Question: which of 9 crystals of space group Immm has a density of 5.3 g/cm³, within 0.3 g/cm³? Method: MACE-MPA-0 in MACE, one candidate per run.

For all candidates, the mean atomic mass is known in advance. It is listed here.

<table>
<tr><th>candidate</th><th>mean atomic mass (u)</th></tr>
<tr><td>Nb2CoSi2</td><td>60.18</td></tr>
<tr><td>TiTa2C3</td><td>74.30</td></tr>
<tr><td>HfTiV2O8</td><td>38.02</td></tr>
<tr><td>MoB4</td><td>27.84</td></tr>
<tr><td>Hf2NbN3</td><td>81.98</td></tr>
<tr><td>Ta3WSi8</td><td>79.28</td></tr>
<tr><td>Co2MoB4</td><td>36.72</td></tr>
<tr><td>Ti3VS8</td><td>37.59</td></tr>
<tr><td>Zr3TiO8</td><td>37.46</td></tr>
</table>

Earlier results for crystals of space group Immm show that a higher mean atomic mass mostly goes with a higher density. This guides the choice of candidates.

The search starts with Nb2CoSi2. The result is 7.0 g/cm³. This is too high. A crystal with a lower mean atomic mass is next: HfTiV2O8, with 38.02 u. It gives 5.7 g/cm³. By a straight line through the last two results, the target lies at a mean atomic mass of about 31.20 u. Among those not yet calculated, MoB4 is closest, with 27.84 u. Its result is 5.3 g/cm³. This crystal is the one sought. The search ends.